# Selection from crystals of space group P-6m2 by shear modulus

The aim is to find, among 14 crystals of space group P-6m2, one with a shear modulus of 71.84 GPa, within 6.00 GPa. Candidates are calculated one by one with PET-OMAD-S in UPET. The table lists the mean nearest-neighbour distance of every candidate, taken from earlier calculations.

\begin{tabular}{lr}
\hline
candidate & mean nearest-neighbour distance (Å) \\
\hline
Zn7Ag & 2.6856 \\
NiRh3 & 2.5736 \\
NiRu3 & 2.5688 \\
MgBe3 & 2.3464 \\
Cu3AuSn4 & 2.6045 \\
SrCa7 & 3.8759 \\
Na2LiCuSe2 & 2.6308 \\
Sn2SbBr & 3.0964 \\
TiWSi2 & 2.5712 \\
Sn2SbCl & 3.0695 \\
PtRu5 & 2.6168 \\
TaVN2 & 2.1168 \\
Sn2SbI & 3.1374 \\
CdPt2Sn & 2.7328 \\
\hline
\end{tabular}

Trend from earlier results, limited to crystals of space group P-6m2: larger mean nearest-neighbour distance, mostly lower shear modulus. Candidates are picked accordingly.

First calculated: Zn7Ag, at 38.67 GPa. Since the value is below the target, a candidate with a smaller mean nearest-neighbour distance follows: NiRu3, at 2.5688 Å. Result: 142.87 GPa. A straight line through the last two results puts the target at a mean nearest-neighbour distance of about 2.6484 Å. Of the remaining candidates, Na2LiCuSe2 comes nearest, with 2.6308 Å. It gives 20.91 GPa. The result falls short of the target. Next is a crystal with a smaller mean nearest-neighbour distance, TiWSi2 (2.5712 Å), which gives 72.58 GPa. The target value 71.84 GPa is met by this crystal, and the search stops.